Aim of this experiment: find the strain along [001] under uniaxial stress that brings the minimum direct gap of HfPtGe (half-Heusler) to 1.34 eV (tolerance 0.01 eV). Method: AM05, as implemented in VASP. The calculations used structures that had first been relaxed with PBEsol. The runs can only be carried out at the following settings: 0, +0.8, +1.6 and +2.4 %.

We begin with +1.6 %, which yields 1.25 eV.

Too low. To learn the direction, we make a second run at +2.4 %, which yields 1.19 eV.

That moved away from the target, so the next run is at 0 %, on the other side. Result: 1.34 eV.

Since this value is within the tolerance, we stop here, after three runs.